### Finding the biaxial strain in the (100) plane at which ZnCdBr2Cl2 (Cm) reaches a target volume per atom

We look for the biaxial strain in the (100) plane that brings the volume per atom of ZnCdBr2Cl2 (Cm) to 25.9 Å³ (tolerance 0.1 Å³), using PET-MAD-S 1.6+D3(BJ) in UPET 0.3.1. Runs are possible only at 0, +1, +2 and +3 %.

At +2 %, the first result is 25.6 Å³.
With the value too low, the search turns to +3 %, because stretching a crystal usually gives it more volume. The run gives 25.9 Å³.
That is within the tolerance. The search ends after two runs.